Selection of a crystal with a prescribed density from crystals that contain silicon

The question considered is which of 10 crystals that contain silicon reaches a density of 6.5 g/cm³, with a tolerance of 0.2 g/cm³. The density is computed candidate by candidate, with SCAN in VASP 6.6.1. The candidates and their known mean atomic mass are as follows.

\begin{tabular}{lrr}
\hline
candidate & structure & mean atomic mass (u) \\
\hline
SiH2S & P4/mmm & 15.54 \\
ZrSi4C5 & P3m1 & 26.36 \\
HfCo6SiGe5 & P6mm & 71.02 \\
ZrTaCo4Si4 & Cmmm & 62.02 \\
EuSiN2 & P3m1 & 52.01 \\
SiSnC2 & P-4m2 & 42.70 \\
Si2GeC3 & P6\_3mc & 27.47 \\
Si3Ge2C & P3m1 & 40.25 \\
Si3Ge & R3m & 39.22 \\
Si2GeC & P3m1 & 35.20 \\
\hline
\end{tabular}

For crystals that contain silicon, earlier results indicate that mean atomic mass and density mostly rise together. Candidates with a higher mean atomic mass are therefore expected to have a higher density. For ZrSi4C5, the first crystal calculated, the density is 3.8 g/cm³. This result is too low. A crystal with a higher mean atomic mass is therefore next. This is Si3Ge2C, with a mean atomic mass of 40.25 u. It gives 3.8 g/cm³. Since the result is below target, ZrTaCo4Si4 is chosen for its higher mean atomic mass of 62.02 u. It gives 8.1 g/cm³. A linear estimate from the last two results places the target near a mean atomic mass of 53.92 u. The closest remaining candidate is EuSiN2, at 52.01 u, which yields 6.4 g/cm³. With this result the target of 6.5 g/cm³ is met within the tolerance, and this crystal is therefore the answer.